We search 12 crystals of space group P4/mmm for a density of 4.18 g/cm³ within 0.20 g/cm³, running r2SCAN in VASP on one candidate after another. The table below lists the known mean atomic mass of each candidate.

```
candidate   mean atomic mass (u)
LaTiSeO2                   59.55
PtGe3TeSe3                 97.19
CsSnBrCl2                  80.48
ScAlN2                     24.99
Cs2LuAuI6                 139.92
TiNbAl2                    48.68
MgHfAl2O6                  35.28
LaNbPb2O6                  74.22
ReW3                      184.43
Ba2HfPbO6                  75.63
Na4H3F                     14.25
CaMg2Pb                    73.97
```

Earlier results for crystals of space group P4/mmm show that a higher mean atomic mass mostly goes with a higher density. This guides the choice of the next candidate. First, LaTiSeO2 yields 6.05 g/cm³. Too high. The next choice is MgHfAl2O6, with a lower mean atomic mass of 35.28 u, and it returns 6.23 g/cm³. Contrary to the guiding rule, MgHfAl2O6 lands further from the target. The mean atomic mass does not decide the outcome alone, and we go on. To bring the value down, we pick a crystal with a lower mean atomic mass, Na4H3F at 14.25 u. It gives 1.80 g/cm³. From the last two results, a linear estimate gives a mean atomic mass of about 25.55 u. The closest candidate left is ScAlN2 (24.99 u), which gives 4.13 g/cm³. This crystal fits the target of 4.18 g/cm³, and the search stops here.